The question here is at which strain along [0001] under uniaxial stress the volume per atom of GaCuPCl (R3m) reaches 21.50 Å³, within 0.04 Å³. We answer it with PBE calculations in VASP 6.6.1. The available settings are 0, +1.5, +3 and +4.5 %, and no others can be run.

Starting at +3 %, we get 21.42 Å³.

Running +4.5 % next gives 21.63 Å³. The choice of side comes from the fact that stretching a crystal usually gives it more volume, and the value before it was too low.

The search ends without a match. The target of 21.50 Å³ lies between the results for +3 % and +4.5 %, which are neighbouring settings, but neither result is within the tolerance. The closest is +3 % with 21.42 Å³. A straight line between the two results would reach the target at about +3.6 %.